Here the search runs over 14 films with (11-20) faces: the aim is an electron affinity of 3.99 eV, within 0.04 eV, and each candidate is calculated on its own with PBEsol+D3(BJ) in GPAW. Before any of these values were calculated, the structures were relaxed using PBEsol.

Earlier calculations already give the band gap of each candidate, as the table below shows.

| candidate | crystal structure | film | band gap (eV) |
|---|---|---|---|
| ZnSiN2(11-20) | P3m1 | 4.6 Å | 1.16 |
| AlInAs2(11-20) | R3m | 10.4 Å | 0.79 |
| Al2GaAsP2(11-20) | P3m1 | 7.8 Å | 1.17 |
| GaCuSO(11-20) | P3m1 | 3.5 Å | 1.52 |
| Ga4Sb2AsP(11-20) | – | 8 Å, P at the surface | 0.85 |
| ZnS(11-20) | wurtzite | 5.7 Å | 2.79 |
| Zn2Hg2TeS3(11-20) | – | 8 Å, Te at the surface | 1.47 |
| Ga3As2N(11-20) | P3m1 | 3.7 Å | 2.10 |
| MgSiAs2(11-20) | P3m1 | 8.0 Å | 0.61 |
| AlAs(11-20) | wurtzite | 10.0 Å | 1.53 |
| In4AsP3(11-20) | – | 10 Å, As at the surface | 0.96 |
| In20As3P15N2(11-20) | – | 10 Å, N at the surface | 0.82 |
| Li2BrCl(11-20) | – | 8 Å, Cl at the surface | 5.30 |
| AlGaPN(11-20) | P3m1 | 5.2 Å | 1.03 |

The choice is guided by what earlier results show for films with (11-20) faces: those with a larger band gap mostly have a smaller electron affinity. The first candidate is MgSiAs2(11-20), with an electron affinity of 4.31 eV. Since the value is above the target, a crystal with a larger band gap comes next. ZnSiN2(11-20), whose band gap is 1.16 eV, yields 4.48 eV. ZnSiN2(11-20) goes the wrong way, which shows that the band gap alone does not decide the outcome. The search continues. Since the value is above the target, a crystal with a larger band gap comes next. Ga3As2N(11-20), whose band gap is 2.10 eV, yields 3.47 eV. A linear estimate from the two latest results places the target at about 1.62 eV in band gap. AlAs(11-20), at 1.53 eV, is the closest remaining candidate, giving 3.84 eV. A straight line through the last two results puts the target at a band gap of about 1.30 eV. The nearest of the remaining candidates is Al2GaAsP2(11-20), at 1.17 eV, and it gives 4.24 eV. A straight line through the last two points suggests a band gap near 1.39 eV. Of those left, Zn2Hg2TeS3(11-20) (1.47 eV) comes closest, and yields 3.97 eV. With that result, the search has found its crystal, after six runs.